**Finding the thickness of a film with (110) faces that gives InP (zinc blende) the mean nearest-neighbour distance we want**

Which thickness of a film with (110) faces gives InP (zinc blende) a mean nearest-neighbour distance of 2.4965 Å, to within 0.0020 Å? We find out by calculating with PBEsol in CP2K. Here the calculations cover 4.2, 8.4, 12.6 and 16.9 Å and no other settings.

The first run, at 12.6 Å, gives 2.5402 Å. That lands above the target. To see which way to go, we run a second time at 4.2 Å and get 2.4956 Å. We now hit 2.4965 Å within the tolerance, which finishes the search after two runs.